The task is to find the biaxial strain in the (010) plane at which MnFe3 (Pmm2) has a density of 9.554 g/cm³, to within 0.020 g/cm³, using calculations with PBEsol in Quantum ESPRESSO. The calculations in this exercise can only be run at the following settings: -1.6, -0.8, 0, +0.8 and +1.6 %.

Our first run is at 0 %, and it comes out at 9.315 g/cm³. Since the value is too low and stretching a crystal usually lowers its density, there is no need to test settings on the other side. The next run, at -0.8 %, produces 9.431 g/cm³.

A linear estimate from the last two runs puts the target at roughly -1.65 %. The nearest setting available is -1.6 %, which gives 9.547 g/cm³. The result is within the accepted tolerance, so we can stop.